Here we search 8 films with (10-10) faces for an electron affinity of 2.066 eV. The tolerance is 0.070 eV. We calculate one candidate after the other with PBE0@PBE in GPAW. Before these calculations, the structures had been relaxed with r2SCAN.

From earlier calculations, each candidate has a known band gap. The table collects them.

```
candidate	crystal structure	film	band gap (eV)
CdTe(10-10)	wurtzite	15.9 Å	2.46
CsCaBr3(10-10)	P6_3/mmc	13.4 Å	6.58
Mg3Zn2CdTe6(10-10)	P31m	20.1 Å	3.15
Mg4PBr5(10-10)	P-62m	6.8 Å	4.17
SiC(10-10)	P6_3mc	8.0 Å, H-capped	4.43
ZrSiC2(10-10)	P6_3mc	8.5 Å	1.36
CsCdBr3(10-10)	P6_3/mmc	13.2 Å	4.95
AlN(10-10)	P6_3/mmc	11.4 Å	3.77
```

Among films with (10-10) faces, a larger band gap mostly goes with a smaller electron affinity, according to earlier results. That helps us pick the next candidate. Our first calculation is for Mg3Zn2CdTe6(10-10). It gives 3.188 eV. We are above the target. So we look for a larger band gap. CsCdBr3(10-10), at 4.95 eV, gives 2.017 eV. CsCdBr3(10-10) gives 2.017 eV. That meets the target of 2.066 eV. It took two runs.